Pressure needed for the target mean nearest-neighbour distance of Sr2ZnMoO6 (Fm-3m)

The task is to find the pressure giving Sr2ZnMoO6 (Fm-3m) a mean nearest-neighbour distance of 2.1220 Å, to within 0.0010 Å. Runs are done with PBE in VASP. Runs are possible only at 0, 2.5, 5 and 7.5 GPa.

The first run, at 7.5 GPa, gives 2.0953 Å. So far the result is too low, and pressure usually brings the atoms closer together. The search therefore moves to 2.5 GPa, giving 2.1124 Å.

A straight line through the last two runs reaches the target at about −0.3 GPa. The nearest available setting, 0 GPa, gives 2.1218 Å. The target, 2.1220 Å, is met within tolerance. Search complete.